This section determines the share of Zn replaced by Mg for which ZnS (wurtzite) has a band gap of 2.199 eV, with a tolerance of 0.040 eV. The calculations were done with Quantum ESPRESSO 7.5 at the PBE level. Only the settings 0, 12.5, 50, 87.5 and 100 % can be run.

A first calculation at 87.5 % yields 3.116 eV. Too high. With a single point the direction is undetermined, so 12.5 % is tried next and gives 2.180 eV. This is within the tolerance, and the search ends. By interpolation between the calculated points, exactly 2.199 eV corresponds to roughly 14.0 %.